Our target is an effective hole mass of 0.48 mₑ, within 0.09 mₑ, among 9 crystals that contain strontium. Candidates are calculated one at a time with GLLB-SC in GPAW 26.7.0. Structural relaxation was carried out separately, with PBEsol, ahead of these calculations. The following table collects the band gap for each candidate, as obtained in earlier calculations.

```
candidate	band gap (eV)
Sr4TeS3 (Pm-3m)	4.2
SrAlGeH (P3m1)	1.6
SrMgF4 (R-3m)	11.4
SrIF (P6_3/mmc)	6.4
SrPb2F6 (P-3m1)	7.7
SrSe (rock salt)	4.3
BaSrSi2N4 (Cmc2_1)	5.4
SrCdF4 (P4/nmm)	7.3
SrH2 (Pnma)	6.1
```

Earlier results for crystals that contain strontium show that those with a larger band gap mostly have a larger effective hole mass, and we use this to guide the choice among them. The search starts with SrH2, which gives 2.73 mₑ. To bring the result down, we pick a crystal with a smaller band gap, namely Sr4TeS3 (4.2 eV), and obtain 0.51 mₑ. The result falls within the tolerance, so this is the crystal the search was after.